The objective was a bulk modulus of 33 GPa, within 3 GPa, from one of 14 crystals that contain bismuth. Candidates were calculated one after another in the unnamed code with PBE. Earlier calculations had given the following values of formation energy for the candidates.

```
candidate     structure  formation energy (eV/atom)
Bi5Sb3              R3m                        0.00
CuBiO2             P4mm                       −0.68
AlInBiAs            R3m                       −0.12
ScAlBi2O6         P-6m2                       −2.08
K4ZnBiAs            R3m                       −0.41
Li4MgBi3         I4/mmm                       −0.33
Y4BiSb3           Pm-3m                       −1.11
Ba2NbBiO6        P4/mmm                       −2.33
Ga6BiSb5          P-4m2                       −0.13
Pd2SnBi           P-6m2                       −0.38
Sr4Sn2BiSbP4       I4mm                       −0.72
CaLaBi2O6         Fm-3m                       −1.59
Ga3BiAs2          I-4m2                       −0.18
Al2Ga3BiAs4         R3m                       −0.28
```

Among crystals that contain bismuth, earlier data showed formation energy and bulk modulus mostly moving in opposite directions: a higher formation energy usually meant a lower bulk modulus. Candidates were picked accordingly. A first calculation for Al2Ga3BiAs4 returned 56 GPa. To bring the value down, a higher formation energy was needed. Bi5Sb3, at 0.00 eV/atom, was calculated and returned 31 GPa. This crystal satisfied the criterion, and the search was closed.